## Search among crystals of three elements for a crystal with a specified formation energy

We searched 15 crystals of three elements for a crystal whose formation energy equals -2.121 eV/atom to within 0.100 eV/atom, calculating one candidate at a time with r2SCAN in VASP 6.6.1.

Values of the mean nearest-neighbour distance from earlier calculations are given for all candidates in the table that follows.

```
candidate     structure  mean nearest-neighbour distance (Å)
Cd5HgS6              Cm                                2.548
CaCrO4         I4_1/amd                                1.776
Tl2CdCl4         I4/mmm                                2.732
V4MoSi3          I4/mcm                                2.442
BaTeO3           P2_1/m                                2.047
W4Mo3N7            P3m1                                2.172
TaRuBi     half-Heusler                                2.716
KBrF4            I4/mcm                                2.050
Ba4Nb2O9          P-3m1                                2.170
Ag2AuSb           P-6m2                                2.908
Ge3SnTe4         P4/mmm                                2.981
YAlN2              R-3m                                2.207
VGaO4              Cmcm                                1.752
Al3As2P           I-4m2                                2.419
Si5GeP8              Cc                                2.235
```

Earlier results for crystals of three elements showed that those with a larger mean nearest-neighbour distance mostly had a higher formation energy. This guided the choice of candidates.

1. The first candidate was Si5GeP8, for which the formation energy came out as -0.007 eV/atom.
2. As the last result was too high, the search moved to a smaller mean nearest-neighbour distance and took VGaO4 (1.752 Å), giving -2.356 eV/atom.
3. The straight line through the previous two results reached the target at a mean nearest-neighbour distance of about 1.800 Å. Among those left, CaCrO4 was nearest, at 1.776 Å, and its result was -2.468 eV/atom.
4. Contrary to the expected trend, CaCrO4 gave a value further from the target, which showed that the mean nearest-neighbour distance was not the sole factor. The search was continued. The next candidate, BaTeO3, was chosen for its larger mean nearest-neighbour distance of 2.047 Å, because the previous value was too low. It gave -2.155 eV/atom.

This crystal was therefore the one sought, and the search ended.